Looking for a crystal with a chosen density of states near the Fermi level among crystals of two elements

In this part I wanted to find out which of 8 crystals of two elements has a density of states near the Fermi level of 0.11 states/eV per atom, within 0.01 states/eV per atom. I calculated the density of states near the Fermi level for one candidate at a time with RPBE+D3 in GPAW 26.7.0.

For every candidate the mean atomic mass was known beforehand, as shown in the table.

\begin{tabular}{lr}
\hline
candidate & mean atomic mass (u) \\
\hline
Ga2Au (antifluorite) & 112 \\
LaB6 (Pm-3m) & 29 \\
SiC (Cm) & 20 \\
SiC (NiAs type) & 20 \\
In2Au (antifluorite) & 142 \\
GaSe (rock salt) & 74 \\
GaP (rock salt) & 50 \\
SiC (WC type) & 20 \\
\hline
\end{tabular}

Earlier results for crystals of two elements show that those with a higher mean atomic mass mostly have a higher density of states near the Fermi level. I used this to guide my choice.

The first candidate I calculated was Ga2Au, and its density of states near the Fermi level came out as 0.32 states/eV per atom. Because the result was too high, I looked for a lower mean atomic mass and chose GaP at 50 u. I got 0.55 states/eV per atom. The result for GaP moved away from the target, against the rule of thumb, so the mean atomic mass is clearly not all that matters. I continued the search anyway. Since the result was above the target, I moved to a lower mean atomic mass and tried SiC (NiAs type) (20 u), which gave 0.11 states/eV per atom. So this is the crystal I was searching for, and I stopped at this point.